Among 10 sheets that contain bromine, we are looking for one whose electron affinity is 2.76 eV, to within 0.09 eV. Each candidate is calculated in turn with HSE03 in VASP 6.6.1. Before these calculations, all structures were relaxed with PBEsol. Here are the values of band gap for the candidates, known from earlier calculations.

| candidate | band gap (eV) |
|---|---|
| NiSnBr4 | 1.8 |
| MgZnBrCl3 | 5.4 |
| MgNiBr3Cl | 3.2 |
| TiCdBrCl5 | 2.9 |
| Mg2Zn2Br7Cl | 4.8 |
| TiCdBr3Cl3 | 2.6 |
| TiCdBr5Cl | 2.4 |
| TiCdBr6 | 2.4 |
| MgZnBr4 | 4.7 |
| CoNiBr4 | 2.7 |

Earlier results show that, for sheets that contain bromine, the electron affinity is mostly smaller where the band gap is larger. This is the rule we use to pick candidates.

Starting with MgZnBr4, we find an electron affinity of 3.12 eV. The value lies above the target, so we turn to MgZnBrCl3, whose band gap of 5.4 eV is larger. It comes out at 2.81 eV. With that, this crystal meets the target of 2.76 eV, and no further candidates need checking.